At what strain along [010] under uniaxial stress does the uniaxial stress of TiTaAl2 (C2/m) reach 0.45 GPa, within 0.10 GPa? Calculations with LDA in the unnamed plane-wave code answer this question. Runs are possible at -1.5, -0.75, +0.75 and +1.5 % and at no other setting.

We begin at +1.5 %. The result is 1.06 GPa. The value so far is too high. It is known that more stretching needs more tensile stress. The next setting is therefore -0.75 %, on the side this points to. It gives -0.59 GPa. By a linear estimate, the target lies at about +0.67 %. The closest setting we can use is +0.75 %, which gives 0.51 GPa. The tolerance is satisfied. The search therefore ends.